This brief searches 12 crystals of four elements for one whose band gap is 1.64 eV, to within 0.20 eV. Each candidate is calculated in turn with HSE06@PBE, using GPAW. Before these calculations, all structures were relaxed with PBE.

Each candidate is listed here with its mean atomic mass, which needs no new calculation.

```
candidate           mean atomic mass (u)
La2SnPbO6 (R-3)                    69.97
CsRbLi4Cl6 (C2/m)                  38.24
La2LuAlO6 (Cm)                     57.58
GaPb2SbO6 (P4/mmm)                 70.19
GaIn3AsP3 (Ima2)                   72.75
AlGa2P3O12 (C2)                    25.07
Li2NbBiO6 (R32)                    41.18
SrHf2SnO6 (Amm2)                   65.93
LuYGa2O6 (I-42m)                   49.93
SrHfAl2O6 (P-3m1)                  41.61
Si3GeN4O2 (P1)                     24.49
Zn6Al3GaO12 (Cm)                   33.41
```

Among crystals of four elements, a higher mean atomic mass mostly goes with a smaller band gap, according to earlier results. The search uses this to choose the next candidate.

Calculating GaIn3AsP3 first gives a band gap of 0.92 eV. To bring the value up, the search moves to a lower mean atomic mass. With 65.93 u, SrHf2SnO6 is chosen, and it gives 4.50 eV. A linear estimate from the last two results places the target near a mean atomic mass of 71.38 u. The closest remaining candidate is GaPb2SbO6 (70.19 u), which yields 1.72 eV. This crystal is the one that was looked for, and the search ends here.